Calculations with r2SCAN in the unnamed code are used to find at which share of Se replaced by Te the volume per atom of PdPt3Se8 (R-3) comes to 22.62 Å³, within 0.20 Å³. Runs could be performed at 0, 37.5, 62.5, 87.5 and 100 % and at no other settings.

Starting at 37.5 %, the value obtained is 21.64 Å³.

Since the value is too low and a single run gives no direction, a second one follows at 0 %, yielding 19.79 Å³.

A straight line through the last two runs reaches the target at about 57 %. The nearest available setting is 62.5 %, which gives 22.76 Å³.

This meets the target: at 62.5 % the value is 22.76 Å³, after three runs in all.

All of the runs just described appear in the table below, arranged in the order they were performed.

```
share replaced (%)  volume per atom (Å³)
37.5                               21.64
0                                  19.79
62.5                               22.76
```